### Candidates among crystals of three elements for a required Debye temperature

Among 10 crystals of three elements, the one with a Debye temperature of 206.5 K, within 20.0 K, was sought. The Debye temperature was calculated for one candidate at a time with r2SCAN in the unnamed code. The mean nearest-neighbour distance of each candidate, as known from earlier calculations, is listed in the following table.

```
candidate             mean nearest-neighbour distance (Å)
Ge2SnN4 (P2_1/m)                                     1.86
Mn4Co3Ni (P4/mmm)                                    2.47
NiCu2Pt (I4/mmm)                                     2.58
ZnBe3Se4 (P-43m)                                     2.28
ZrHfC2 (P4/mmm)                                      2.34
TiVSi4 (F222)                                        2.49
VNi4Mo (Pmmm)                                        2.49
Hg4TeS3 (P-43m)                                      2.62
VFeBi (half-Heusler)                                 2.55
Ca2Ti2O5 (P4/mmm)                                    2.09
```

For crystals of three elements, earlier results indicate that the Debye temperature is mostly lower where the mean nearest-neighbour distance is larger. This was taken into account when the candidates were chosen.

The first candidate is VNi4Mo, whose Debye temperature was calculated as 481.6 K. The target having been exceeded, Hg4TeS3 was chosen for its larger mean nearest-neighbour distance of 2.62 Å. Its calculation gave 141.8 K. Drawing a straight line through the last two results gives a mean nearest-neighbour distance of about 2.60 Å. Calculation of NiCu2Pt, the nearest remaining candidate at 2.58 Å, yielded 307.3 K. The search for a crystal with a target of 206.5 K ended without success. It was inferred from the results and from the guiding rule that the mean nearest-neighbour distance of such a crystal should lie between 2.58 Å and 2.62 Å. No untried candidate was available in this range, and the closest result recorded was Hg4TeS3's, at 141.8 K.